We want to find the pressure at which NaCNO (R3m) has an electronic permittivity of 2.39, within 0.01. To find it, we use calculations with PBEsol, carried out in VASP. Calculations are available only at the following settings: 0, 4, 8 and 12 GPa.

The search begins at 0 GPa, where the result is 2.20. Since the first run already sat at one end of the range of settings and its value was too low, the remaining candidates all lie on one side of it. Of these, 4 GPa comes next, and it gives 2.31. Taking the last two runs and joining them with a straight line, we expect the target at roughly 6.9 GPa. The closest available setting, 8 GPa, gives 2.39. The result lies within the tolerance, so no further runs are needed.